Finding the thickness of a film with (110) faces at which CdTe (zinc blende) reaches a target band gap

The question is which thickness of a film with (110) faces gives CdTe (zinc blende) a band gap of 2.097 eV, with a tolerance of 0.020 eV. HSE06@PBE calculations in GPAW 26.7.0 settle it. Before these calculations, all structures had been relaxed with PBE. Only the settings 7, 9.3, 11.7 and 14 Å are available for calculation, and no values in between can be run.

Starting at 14 Å, the result is 1.771 eV. The opening run, at the extreme setting, gave a value below the target. That leaves settings on a single side, and 9.3 Å came next, with a result of 2.011 eV. Right direction, too small a step. The next run, at 7 Å, gives 2.109 eV. That result is within the tolerance, and the search stops after three runs.